The density of crystals that contain calcium and the search for a match

The search covers 13 crystals that contain calcium. The goal is a density of 5.52 g/cm³, within 0.20 g/cm³. One by one, candidates get a MACE-MPA-0 calculation in MACE.

Here are the candidates with their mean atomic mass, which is already known.

| candidate | structure | mean atomic mass (u) |
|---|---|---|
| Ca3AsN | Pm-3m | 42 |
| Ca3Zn2O5 | R-3m | 33 |
| CaAg4As2 | R-3m | 89 |
| CaNi2As2 | I4/mmm | 61 |
| CaMgO2 | P3m1 | 24 |
| SrCaSb | I4/mmm | 83 |
| CaTiS3 | I4/mcm | 37 |
| Ca2ZrSnO6 | Amm2 | 39 |
| CaLi4Ta4PbO14 | Cmmm | 51 |
| CaZn10Cd | P6/mmm | 67 |
| Ca2TiTaO6 | Fm-3m | 40 |
| Ca2TaSbO6 | P4/mmm | 48 |
| CaEuTi2O6 | P4/mmm | 38 |

Earlier results for crystals that contain calcium show a pattern. Those with a higher mean atomic mass mostly have a higher density. This guides the choice of the next candidate.

For CaEuTi2O6, the first candidate, the density is 5.30 g/cm³.

That is too low. So the next crystal should have a higher mean atomic mass. We pick Ca2TiTaO6, with 40 u. It gives 5.41 g/cm³.

That matches the target of 5.52 g/cm³. The search ends here, after two runs.